# Finding the pressure that gives TaBe2 (cubic Laves) a specified volume per atom

The task is to find the pressure at which the volume per atom of TaBe2 (cubic Laves) reaches 11.12 Å³, within 0.04 Å³. This is answered by calculations with PET-OMAD-S in UPET 0.3.1. Only the settings 0, 3, 6, 9 and 12 GPa are available for the runs.

The first run, at 0 GPa, gives 11.34 Å³. It is known that pressure lowers the volume per atom. As the value so far is too high, the next setting lies on the side this indicates, and the run at 6 GPa gives 10.92 Å³. Drawing a straight line through the last two points puts the target near 3.1 GPa. The next run is therefore made at 3 GPa, the nearest available setting, and gives 11.12 Å³. The target is thus met within the tolerance, and the search concludes after three runs.

The table below summarises every run described so far, arranged in the order of execution.

```
pressure (GPa)	volume per atom (Å³)
0	11.34
6	10.92
3	11.12
```